# Finding the biaxial strain in the (0001) plane that gives Zn2PCl (P3m1) the right volume per atom

At what biaxial strain in the (0001) plane does Zn2PCl (P3m1) arrive at a volume per atom of 21.78 Å³, give or take 0.06 Å³? The search below answers this with PBE+D3(BJ) calculations in VASP. Because runs can only be performed at -3.6, -2.4, -1.2 and 0 %, the question comes down to choosing among these settings.

Starting at -3.6 %, the calculation returns 20.97 Å³. So far the result is too low. Physics offers a guide here: stretching a crystal usually gives it more volume. Following that hint, the next run uses -2.4 % and yields 21.36 Å³.

A linear estimate from the last two runs points to roughly -1.1 %, so the next run uses the nearest available setting, -1.2 %, and yields 21.75 Å³. The result sits close enough to the target to count as a hit, and the search finishes after three runs.